The aim is a density of 9.16 g/cm³ (tolerance 0.03 g/cm³) for Zr2HfNb2N5 (I4mm), to be reached by varying the pressure. Calculations use PET-OMAD-S in UPET 0.3.1. Calculations are available only at 0, 5, 10 and 20 GPa.

The first run, at 5 GPa, gives 9.32 g/cm³.
0 GPa is chosen next because the value is too high and pressure raises the density. This run gives 9.15 g/cm³.
No further adjustment is required, as this result meets the tolerance.